### Biaxial strain in its plane as a handle on the film height of Hf2TiSnS8 (single layer)

For Hf2TiSnS8 (single layer), the task is to tune the biaxial strain in its plane until the film height is 3.08 Å to within 0.01 Å. The calculations were done with PBEsol in GPAW. For reference, the setup only allows runs at 0, +0.8, +1.6 and +3.2 %.

First run: +1.6 %, giving 3.18 Å. The value is above the target, but a single run doesn't show the direction. A second run at +0.8 % gives 3.22 Å. A straight line through the last two runs hits the target at about +3.60 %. The nearest setting available is +3.2 %, which gives 3.08 Å. Good enough, as it's inside the tolerance, and the search ends there.